The strain normal to the plane of HfTiIr2Si4 (Pm) was to be brought to -1.2 %, within 0.2 %, by choice of the biaxial strain in the (001) plane. The runs used PET-MAD-S 1.6 in UPET. Runs were possible only at the following settings: -2, -1, +1 and +2 %.

The search began at -2 %, which gave 2.5 %. The next setting, +1 %, was chosen on the side indicated by the fact that a crystal that is stretched in a plane usually gets thinner across it, as the value so far was too high. It gave -1.2 %. With -1.2 % at +1 %, the target was reached. In all, two runs were made.